I want the mean nearest-neighbour distance of NbN (WC type) to come to 2.189 Å, within 0.003 Å, and I search for the thickness of a film with (11-20) faces that achieves this with PBE calculations in Quantum ESPRESSO 7.5. Runs are available at 5.9, 8.9, 11.8 and 14.8 Å and at no other setting.

I begin with 5.9 Å, which yields 2.119 Å. Too low on the first run, at a setting that cannot be pushed further: so the remaining candidates all lie on one side. The next run uses 11.8 Å and gives 2.178 Å. That step was in the right direction, though too small. At 14.8 Å, further along, I get 2.189 Å. That is close enough to 2.189 Å, and the search ends.